Using LDA in SIESTA 5.4.2, I searched for the strain along [001] under uniaxial stress at which VAlFe2 (Heusler) has a maximum zone-centre phonon frequency without LO shift of 409.52 cm⁻¹, within 2.00 cm⁻¹. Settings other than -4.5, -3, -1.5 and 0 % could not be run, so only those values are covered.

A first run at 0 % yields 397.94 cm⁻¹.

With the first run at the end of the range already too low, the search could only move one way. Running -1.5 % gave 410.85 cm⁻¹.

Close enough: the result is within tolerance, and two runs were needed in total.